The task is to find the biaxial strain in the (001) plane at which the density of TiTaSi2Ge2 (F222) reaches 8.004 g/cm³, within 0.020 g/cm³. We answer this with MACE-MPA-0 calculations in MACE. Only the settings -1.6, -0.8, 0, +0.8 and +1.6 % can be used for runs.

The search begins with a run at 0 %, which gives 7.815 g/cm³. The current value is too low. Since stretching a crystal usually lowers its density, the next setting has to lie on the side that corrects this, which is -1.6 %. It gives 7.997 g/cm³. The result is within the tolerance, which ends the search.